Finding the strain along [1-100] under uniaxial stress at which CrMo3N4 (P-3m1) has the desired transverse strain

For CrMo3N4 (P-3m1), the strain along [1-100] under uniaxial stress is sought at which the transverse strain equals −0.208 % to within 0.040 %. The calculations use r2SCAN in the unnamed code. Only the settings -1.6, -0.8, +0.8 and +1.6 % are available for runs.

The first run, at +1.6 %, gives −0.368 %. It is known that a crystal that is stretched in one direction usually shrinks across it. With the current value too low, this points to −0.8 % as the next setting, which gives 0.188 %. A straight line through the last two runs reaches the target at about +0.91 %. The nearest setting available is +0.8 %, which gives −0.184 %. This is within the tolerance, and the search ends here.